In this exercise, the pressure is varied until the minimum optical phonon frequency of NiSi2 (fluorite) lies within 3 cm⁻¹ of 366 cm⁻¹. The minimum optical phonon frequency is calculated with PBEsol in VASP. For this exercise, the available settings are limited to 0, 4, 8, 12 and 16 GPa.

At 12 GPa, the first run gives 352 cm⁻¹.

Next, to find out which way to move from a value that is too low, we run at 16 GPa: 364 cm⁻¹. Since this is within the tolerance, no further runs are needed. In total the search took two runs.